The aim here is to find the pressure at which Ga2InBN4 (Cm) has a lattice parameter a of 11.3027 Å to within 0.0100 Å. We address this with PBEsol in the unnamed code. Runs are available at 0, 5, 10 and 20 GPa and at no other settings.

At 0 GPa, the starting point, the result is 11.4585 Å. The value so far is too high. Since pressure usually shortens the lattice parameters, the next run moved to 5 GPa, which gave 11.3737 Å. The linear estimate based on the last two runs is about 9.2 GPa. Running at 10 GPa, the nearest setting on offer, gives 11.2974 Å. This meets the target of 11.3027 Å within the tolerance, which concludes the search.